Target: a volume per atom of 22.975 Å³, within 0.500 Å³, among 13 crystals of four elements. Each candidate is calculated in turn with rVV10 in the unnamed plane-wave code. Each candidate's mean atomic mass is known from the start. The values are as follows.

```
candidate,structure,mean atomic mass (u)
HgSnTeSe,Pm,131.47
BiSbAs2O8,Pm,50.71
LaNbPb2O6,Pmm2,74.22
WMo3Te3Se5,P3m1,104.11
H4SeCN2,Pnma,15.38
Cd2FeBr5Cl,P3m1,79.52
CoHgPb2O4,P4/mmm,92.24
ZrHf2Se4S2,Cm,92.02
Sn2TeSe2S,P3m1,92.50
Al2B2AsN3,P-6m2,24.07
GeSnPb2F8,P4mm,63.14
In3GeSbSe7,P3m1,90.97
WMoBi2Cl2,P-6m2,128.11
```

Among crystals of four elements, a higher mean atomic mass has mostly gone with a larger volume per atom in earlier results. The choice is guided by this.

1. The first candidate is LaNbPb2O6, with a volume per atom of 17.761 Å³.
2. Since the last value falls short of the target, a candidate with a higher mean atomic mass is chosen. WMo3Te3Se5 (104.11 u) gives 23.197 Å³.

With 23.197 Å³, WMo3Te3Se5 meets the target. This took two runs.